At what biaxial strain in the (0001) plane does LiTa2AgO6 (R3) attain a mean nearest-neighbour distance of 1.9900 Å, to within 0.0010 Å? Calculations with PBE in Quantum ESPRESSO 7.5 are used to answer this. Calculations are available only at the following settings: -3, -2, -1 and 0 %.

Starting at -2 %, one obtains 1.9979 Å.

So far the value is too high. It is known that stretching a crystal usually moves its atoms apart. The search therefore moves to -3 %, and the result is 1.9905 Å. The result lies within the tolerance, so the search is concluded.